Using PET-MAD-S 1.6 in UPET, the mean nearest-neighbour distance of CaMgC2O6 (R-3) is calculated at several values of the pressure until it comes to 1.471 Å, within 0.002 Å. Possible runs are restricted to the settings 0, 3, 6 and 9 GPa.

At 6 GPa the result is 1.460 Å.

Current value: too low. Because pressure usually brings the atoms closer together, the search moves toward 0 GPa. Result: 1.474 Å.

With the target between the values at 0 GPa and 6 GPa, the next calculation is at 3 GPa. It gives 1.466 Å.

No available setting meets the tolerance. The target 1.471 Å falls between the results of the neighbouring settings 0 GPa and 3 GPa. Of these, 0 GPa comes closest, at 1.474 Å. Drawing a straight line between the two results, the target would be reached at about 1.1 GPa.